**A wanted density and where to find it among crystals that contain tin**

Among 15 crystals that contain tin, we look for one whose density equals 14.1 g/cm³ to within 0.2 g/cm³. The density is calculated with PBE in VASP 6.6.1, one candidate after another.

The table below lists the mean atomic mass of every candidate, which is known in advance.

```
candidate         mean atomic mass (u)
Sn3PbS4 (Pm)                        86
SnH2 (Immm)                         40
Zn2SnN2 (I4/mcm)                    55
Sr2SnO3 (Cmmm)                      57
GeSnTe2 (P4/mmm)                   112
Zn3SnO (Pm)                         66
Hf2SnS2 (I4/mmm)                   108
W2Sn (P4/mmm)                      162
Sn2SeS3 (I4/mmm)                    69
Zn2Sn5N (P-3m1)                     92
CuSn3 (Fm-3m)                      105
SnTe (Immm)                        123
Mo2Sn (P6/mmm)                     104
SiSn7 (P-43m)                      107
Ge2Sn (C2)                          88
```

Among crystals that contain tin, a higher mean atomic mass has mostly gone together with a higher density in earlier results. We use this trend to decide which candidate to try next.

The search opens with Ge2Sn, whose calculated density is 6.5 g/cm³.

As the last result is too low, we pick SnTe, whose mean atomic mass of 123 u is higher, and find 6.2 g/cm³.

Contrary to the rule of thumb, SnTe took us further from the target, which shows that the mean atomic mass does not decide everything. The search goes on. To raise the result, a candidate with a higher mean atomic mass is selected: W2Sn (162 u), giving 14.1 g/cm³.

With this result inside the tolerance, we have found the crystal we were looking for.